Selecting among tungsten-doped crystals that contain nitrogen by substitution energy

Which of 11 tungsten-doped crystals that contain nitrogen has a substitution energy of 1.0 eV, within 0.1 eV? To answer this, the substitution energy is calculated with PBEsol in VASP for one candidate after another.

The following table gives the change in volume per atom of the candidates, based on earlier calculations.

```
candidate,crystal structure,defect,change in volume (%)
Hf3C2N,I4/mmm,"W-doped, cell of 30 atoms",-1.075
Re3N,Amm2,"W-doped, +3% biaxial strain in the (11-20) plane, cell of 32 atoms",0.179
HfTi2N3,P-3m1,"W-doped, cell of 24 atoms",-1.292
HfTi3C3N,R3m,"W-doped, cell of 32 atoms",-0.050
TaNb2N3,Amm2,"W-doped, cell of 30 atoms",-0.455
Zr2Hf2CN3,R-3m,"W-doped, cell of 32 atoms",-1.134
Zr3HfC3N,R3m,"W-doped, cell of 32 atoms",-1.020
Ta2NbN3,P3,"W-doped, cell of 36 atoms",-0.230
Nb3CN2,P-6m2,"W-doped, cell of 24 atoms",-0.677
HfTa2NbN4,P-6m2,"W-doped, cell of 32 atoms",-0.774
TaNbCN,R3m,"W-doped, cell of 28 atoms",-0.301
```

Since earlier results for tungsten-doped crystals that contain nitrogen mostly pair a larger change in volume per atom with a lower substitution energy, the change in volume per atom of each candidate serves as a guide to its substitution energy.

Starting with W-doped Zr3HfC3N, the calculated substitution energy is 3.0 eV. Since the value is too high, the next choice is W-doped TaNbCN, with a larger change in volume per atom of -0.301 %. The result is 1.9 eV. That is too high. A candidate with a larger change in volume per atom is needed, so W-doped HfTi3C3N (-0.050 %) comes next and gives 1.2 eV. From the last two results, a straight line reaches the target at a change in volume per atom of roughly 0.022 %. The remaining candidate closest to this is W-doped Re3N, at 0.179 %, and it gives 0.1 eV. The search stops here. Based on the results collected and the rule used for the search, the crystal we are looking for should have a change in volume per atom between -0.050 % and 0.179 %, but no candidate that has not yet been tried lies in that interval. The nearest value found was 1.2 eV, for W-doped HfTi3C3N.